Target density of Mg4TeSe3 (Pm-3m) and the corresponding biaxial strain in the (111) plane

For Mg4TeSe3 (Pm-3m), the biaxial strain in the (111) plane that brings the density to 4.524 g/cm³ within 0.010 g/cm³ was sought through calculations with HSE06 in VASP. No settings other than -2, -1, 0, +1 and +2 % can be used in the calculations.

A first run was made at 0 % and gave 4.393 g/cm³.

The result up to this point was too low. This, together with the fact that stretching a crystal usually lowers its density, led to -1 % being calculated next, and 4.456 g/cm³ was obtained.

A straight line through the last two runs reaches the target at about -2.1 %. The nearest available setting, -2 %, gave 4.521 g/cm³.

The target of 4.524 g/cm³ was thus met within the tolerance, and no further runs were made.